Selecting from crystals of space group P3m1 by minimum direct gap

The question is which of 15 crystals of space group P3m1 reaches a minimum direct gap of 4.00 eV, with a tolerance of 0.10 eV. Candidates are calculated individually with G0W0@PBE in VASP. Before the present calculations, each structure was relaxed with PBE. Known values of mean atomic mass for all candidates are listed here.

| candidate | mean atomic mass (u) |
|---|---|
| Si2PbC3 | 50 |
| ZnBeS2 | 35 |
| Mg2PBr | 40 |
| AlGaInP3 | 51 |
| MgCd2SeS2 | 65 |
| InBN2 | 38 |
| ScAlInN3 | 38 |
| Zn3CdO4 | 47 |
| MgZnCdS3 | 50 |
| AgBiSe2 | 119 |
| Al2GaBN4 | 24 |
| ZnCd2SeS2 | 72 |
| HfTiSi2C4 | 41 |
| Al3BN4 | 18 |
| YAl3N4 | 28 |

The candidates are crystals of space group P3m1. For such crystals of space group P3m1, earlier results link a higher mean atomic mass with a smaller minimum direct gap in most cases. The choice relies on this link.

The first calculation, for Si2PbC3, yields a minimum direct gap of 1.90 eV. The value falls short of the target, so the search moves to a lower mean atomic mass. Al2GaBN4, at 24 u, gives 4.71 eV. On a linear estimate, the target corresponds to a mean atomic mass of about 31 u. Among the candidates not yet tried, YAl3N4 is closest with 28 u. Its result is 3.64 eV. Result of the search: no match. To meet the target of 4.00 eV, the wanted crystal should have a mean atomic mass between 24 u and 28 u, judging from the computed values and the rule used to choose candidates. No untried candidate lies in this range. The best result was 3.64 eV, for YAl3N4.